# The thickness of a film with (001) faces that gives Co (fcc) a chosen density of states near the Fermi level

Calculations with PBE, run in VASP 6.6.1, were used to find the thickness of a film with (001) faces that brings the density of states near the Fermi level of Co (fcc) to 1.11 states/eV per atom, allowing a deviation of 0.01 states/eV per atom. Atomic positions and cells were taken from a prior relaxation with PBEsol. For this question the available runs cover 5.2, 6.9, 8.7 and 10.4 Å only.

A first calculation at 6.9 Å returns 1.19 states/eV per atom. The value lies above the target. With only one point it is unclear in which direction to move, so the next run is at 10.4 Å. It gives 1.12 states/eV per atom. The result lies within the allowed deviation from the target, so the search ends after two runs.